Which of 13 sheets that contain tungsten has a minimum direct gap of 1.691 eV, within 0.040 eV? We calculate the minimum direct gap one candidate at a time with r2SCAN+D3(BJ) in the unnamed plane-wave code. Known values of the mean nearest-neighbour distance, taken from earlier calculations, are given for all candidates in the table.

| candidate | form | mean nearest-neighbour distance (Å) |
|---|---|---|
| WSeS | single layer | 2.443 |
| WS2 | 2 layers | 2.405 |
| Cu2WS4 | 4 layers | 2.251 |
| W2TeS3 | 2 layers | 2.454 |
| WMoSe2S2 | 5 layers | 2.442 |
| WMoSe3S | 3 layers | 2.467 |
| WMo2S6 | 4 layers | 2.400 |
| HfW2O8 | single layer | 1.789 |
| Cu2WP2Cl2 | single layer | 2.266 |
| W2Mo3Se7S3 | single layer | 2.466 |
| WTeSe | 3 layers | 2.600 |
| WMoO4 | 3 layers | 2.018 |
| W2MoSeS5 | single layer | 2.415 |

Earlier results for sheets that contain tungsten show that those with a larger mean nearest-neighbour distance mostly have a smaller minimum direct gap. This guides the choice of candidates.

First up is Cu2WP2Cl2: 0.936 eV. Below target, so we choose a smaller mean nearest-neighbour distance. WMoO4 (2.018 Å) gives 1.683 eV. With this result, the crystal that was looked for is found after two runs.